Our question concerns WMoO6 (P4mm): what biaxial strain in the (001) plane brings its volume per atom to 13.95 Å³, give or take 0.02 Å³? To find out, we run PBEsol calculations in CP2K. Only 0, +0.75, +1.5 and +2.25 % are available as settings for the runs, and any answer must be chosen from among them.

A first run at +2.25 % gives a value of 14.31 Å³. Our current result is too high, and we know that stretching a crystal usually gives it more volume. This tells us which side of the range to search, and the next run, with +1.5 %, gives 14.18 Å³.

If we draw a straight line through the two most recent results, it meets the target near +0.17 %. We therefore run at 0 %, the closest setting we can use, and get 13.94 Å³. This result is within the tolerance, which completes the search.